We search for the strain along [001] under uniaxial stress that brings the density of WMo5C6 (Amm2) to 10.005 g/cm³, with a tolerance of 0.004 g/cm³. Each run uses PBEsol in VASP. The choice of settings is limited to -1.5, -1, -0.5 and 0 %.

We start at 0 % and obtain 9.978 g/cm³. It is known that stretching a crystal usually lowers its density. The value so far is too low, so the next run uses −1 %, with a result of 10.033 g/cm³. A straight line through the last two points hits the target at about −0.49 %. At −0.5 %, the closest available, we obtain 10.005 g/cm³. This meets the target of 10.005 g/cm³ within the tolerance, and the search stops.

The table gives each of these runs in the order in which they were carried out.

| strain (%) | density (g/cm³) |
|---|---|
| 0 | 9.978 |
| −1 | 10.033 |
| −0.5 | 10.005 |